This search covers 13 crystals that contain strontium. The aim is a density of states near the Fermi level of 0.560 states/eV per atom, with a tolerance of 0.020 states/eV per atom, and the density of states near the Fermi level is computed with WC in GPAW for one candidate at a time. We did not relax the structures with the same method. They had been relaxed with PBE before these calculations.

To guide the choice, the table gives the mean atomic mass of every candidate, which we already have.

\begin{tabular}{lrr}
\hline
candidate & structure & mean atomic mass (u) \\
\hline
Sr2Zr2GaIr4 & C2/m & 132.9 \\
Sr2NbBiO6 & P4/mmm & 57.3 \\
SrIr2 & cubic Laves & 157.4 \\
SrPt2As2 & P4/nmm & 125.5 \\
SrAu2As2 & P4/nmm & 126.3 \\
Sr2HfRuO6 & P4/mmm & 55.1 \\
Sr2HfTaO6 & P4/mmm & 63.1 \\
SrNi2As2 & P4/nmm & 71.0 \\
SrPd2As2 & P4/nmm & 90.1 \\
Sr2TiNbO6 & P4/mmm & 41.2 \\
Sr2Ta2GaIr4 & C2/m & 152.9 \\
Sr2HfNbO6 & P4/mmm & 54.3 \\
Sr2TiBiSe6 & P4/mmm & 90.6 \\
\hline
\end{tabular}

Within crystals that contain strontium, earlier results link a higher mean atomic mass to a higher density of states near the Fermi level in most cases. This relation shapes the choice of candidates. For the first candidate, SrAu2As2, the result is 0.399 states/eV per atom. That is too low, so the next candidate should have a higher mean atomic mass. We chose Sr2Ta2GaIr4, whose mean atomic mass is 152.9 u, and it gives 0.507 states/eV per atom. Since the value is too low, we picked SrIr2, which has a higher mean atomic mass of 157.4 u. The result is 1.088 states/eV per atom. The search has ended without a match. Taken together, the results so far and the rule that guided the search place the wanted crystal at mean atomic mass between 152.9 u and 157.4 u, but none of the untried candidates falls in that range. The nearest result came from Sr2Ta2GaIr4, at 0.507 states/eV per atom.